For BaSnO3 (R-3), the pressure is varied until the band gap comes within 0.020 eV of 3.086 eV, with each setting calculated in VASP at the PBEsol level. Runs are possible at the following settings only: 0, 5, 10, 15 and 20 GPa.

A first calculation at 0 GPa yields 2.812 eV. With the first run made at a limit of the range and its value too low, settings on only one side are left for consideration. 5 GPa is selected next. The result is 2.970 eV. From a linear estimate based on the last two results, the target is expected near 8.7 GPa. The closest setting that can be used is 10 GPa, where 3.048 eV is obtained. The last step went in the right direction but not far enough, so the next run is made further on, at 20 GPa. It gives 3.180 eV. A straight line through the last two runs reaches the target at about 12.9 GPa. The nearest available setting, 15 GPa, is used next and gives 3.098 eV. The search therefore ends, the target of 3.086 eV having been reached within the tolerance after five runs.